At which share of Si replaced by Ge does the transverse speed of sound of FeSi2 (P4/mmm) reach 3.048 km/s, within 0.030 km/s? Calculations with SevenNet-l3i5 in SevenNet answer the question. Calculations are available only at 0, 25, 50, 75 and 100 %.

A first run at 100 % yields 1.741 km/s. At the first setting, which lies at the edge of the range, the value was too low. The search continues on the only side left, with 75 %, and the result is 2.448 km/s. On a straight line through the last two runs, the target falls at roughly 54 %. The next run is therefore at 50 %, which gives 2.975 km/s. That moved toward the target without reaching it. The next run goes further, to 0 %, and gives 3.535 km/s. Since the target falls between the values at 0 % and 50 %, a run is made at 25 %, which lies in between. It gives 3.050 km/s. That is within the tolerance: 25 % gives 3.050 km/s. In all, five runs were needed. An interpolation between runs places exactly 3.048 km/s at about 25.7 %.